Finding the number of layers that gives GaSe (P-6m2) a chosen minimum direct gap

We want the number of layers at which GaSe (P-6m2) has a minimum direct gap of 1.410 eV, within 0.050 eV. To find it, runs are made with LDA in GPAW 26.7.0. The calculations use structures that had previously been relaxed with PBE+D3(BJ). Calculations can be run only at the following settings: 1, 2, 3 and 4 layers.

The search starts at 4 layers. The result there is 0.959 eV. With the first run already at an end of the range and its value too low, there was just one direction left to go. Moving that way to 3 layers gave 1.109 eV. We are closer but not yet there. A run further on, at 2 layers, yields 1.393 eV. Since this is close enough to 1.410 eV, the search ends at this point.